The task was to find a crystal with a formation energy of −2.447 eV/atom, within 0.080 eV/atom, among 11 crystals that contain lanthanum. Calculations used PBEsol in Quantum ESPRESSO 7.5, one crystal after another. The table below lists the known mean atomic mass of each candidate.

| candidate | structure | mean atomic mass (u) |
|---|---|---|
| RbLaSn2O6 | I-42m | 55.78 |
| La4Se3 | R-3m | 113.22 |
| LaYGa2O6 | I-42m | 46.33 |
| LaB2ClO4 | P-1 | 32.50 |
| LaRu3SiGe | P-6c2 | 90.47 |
| La2VPtO6 | P4/mmm | 61.98 |
| KLaC2O6 | Pmn2_1 | 29.80 |
| La4Ni3O10 | I4/mmm | 52.45 |
| La2Bi | I4/mmm | 162.27 |
| LaBO3 | Pnma | 39.54 |
| La4NiCuO8 | Cmmm | 57.56 |

Among crystals that contain lanthanum, a higher mean atomic mass had mostly gone with a higher formation energy in earlier results. We used this to choose.

1. First came La2VPtO6. Its formation energy was −2.307 eV/atom.
2. Too high. The next candidate needed a lower mean atomic mass. RbLaSn2O6 had 55.78 u and gave −2.149 eV/atom.
3. The result for RbLaSn2O6 moved away from the target. This went against the rule of thumb. So mean atomic mass was not all that counted. The search went on. Because the result is too high, we move to a lower mean atomic mass and choose LaBO3 (39.54 u). Its result is −3.170 eV/atom.
4. We drew a straight line through the last two results. It reached the target at a mean atomic mass of about 51.04 u. The closest remaining candidate was La4Ni3O10 (52.45 u). It gave −2.456 eV/atom.

This was the one. It met the target of −2.447 eV/atom, and the search ended after four runs.